The question was at which strain along [001] under uniaxial stress the transverse strain of BaZr2PbO6 (P4/mmm) reaches −0.338 %, within 0.030 %. It was answered by calculations with PBEsol in Quantum ESPRESSO 7.5. The answer has to be looked for among -1.6, -0.8, +0.8 and +1.6 %, since runs are possible at these settings only.

The search was started at +0.8 %, where −0.169 % was obtained.

Because the result so far was too high and a crystal that is stretched in one direction usually shrinks across it, +1.6 % was chosen next. It gave −0.334 %. The target of −0.338 % is met within the tolerance, so no further runs were needed.